Adjusting biaxial strain in the (10-10) plane to reach a target Fermi velocity in Sc (hcp)

For Sc (hcp), the biaxial strain in the (10-10) plane is varied until the Fermi velocity comes to 2.319 ×10⁵ m/s within 0.006 ×10⁵ m/s, with each run calculated by r2SCAN in the unnamed plane-wave code. At present, the calculations can be carried out at 0, +0.75, +1.5 and +2.25 % only.

At +1.5 %, the first result is 2.281 ×10⁵ m/s.

The result lies below the target. To find out which way to move, a second run is made at 0 %, giving 2.363 ×10⁵ m/s.

Next, +0.75 % is chosen as the setting nearest to +0.80 %, where a straight line through the last two runs meets the target. It gives 2.321 ×10⁵ m/s.

The search is complete after three runs, since the value meets the tolerance.